# Which of the crystals of space group P31m reaches a given bulk modulus

This part of the data set asks which of 10 crystals of space group P31m has a bulk modulus of 56.86 GPa, within 1.00 GPa. The bulk modulus is calculated for one candidate at a time with Stillinger-Weber in LAMMPS 22 Jul 2025.

Listed below is the mean nearest-neighbour distance for each candidate, known from calculations carried out earlier.

```
candidate      mean nearest-neighbour distance (Å)
CdHg5Se6                                     2.628
Zn5CdTe3Se3                                  2.522
Zn6Te3SeS2                                   2.453
Cd6Te3SeS2                                   2.615
Cd6Te3Se2S                                   2.631
Cd12Te2SeS9                                  2.548
Zn6Te3Se2S                                   2.469
Zn6Cd6TeSe2S9                                2.415
CdHg5S6                                      2.533
Cd6TeSe3S2                                   2.588
```

Among crystals of space group P31m, earlier results suggest that the bulk modulus mostly falls as the mean nearest-neighbour distance rises. The search uses this to choose the next candidate.

The first candidate is Cd6Te3Se2S, and its bulk modulus comes out as 47.94 GPa.

The last result is too low, so a crystal with a smaller mean nearest-neighbour distance is next: Cd6TeSe3S2, whose mean nearest-neighbour distance is 2.588 Å. It gives 53.90 GPa.

A linear estimate from the last two results places the target near a mean nearest-neighbour distance of 2.567 Å. The closest remaining candidate is Cd12Te2SeS9, at 2.548 Å. It gives 57.36 GPa.

The search stops here, since this crystal is the one that was looked for.